The question here is which of 9 crystals that contain indium has an effective electron mass of 0.26 mₑ, within 0.01 mₑ, where the effective electron mass is calculated with PBEsol in GPAW 26.7.0 one candidate at a time. Structure relaxation was done separately with r2SCAN before the calculations shown here.

From previous calculations we already know the minimum direct gap of each candidate. These values are listed here.

```
candidate   structure  minimum direct gap (eV)
LiInSe2        I4/mcm                     1.24
AlGaIn2O6          Cm                     1.89
GaInN2           P3m1                     0.31
ScInCu2O4        C2/m                     1.25
GaInP2         Pmn2_1                     0.95
Li2In2SeS3         C2                     1.96
In2Au2SeS3         C2                     1.35
AlIn7P8         P-42m                     0.79
ScInSiGeO7         P1                     3.23
```

To pick candidates, we rely on what earlier results for crystals that contain indium show: those with a larger minimum direct gap mostly also have a larger effective electron mass.

The search begins with LiInSe2, at 0.18 mₑ.

Because the result is too low, we choose AlGaIn2O6 next, whose minimum direct gap of 1.89 eV is larger. Its value is 0.22 mₑ.

Below target. The next choice is Li2In2SeS3, with a larger minimum direct gap of 1.96 eV. Its result is 0.26 mₑ.

That matches the target of 0.26 mₑ closely enough, and this crystal is the one the search was after.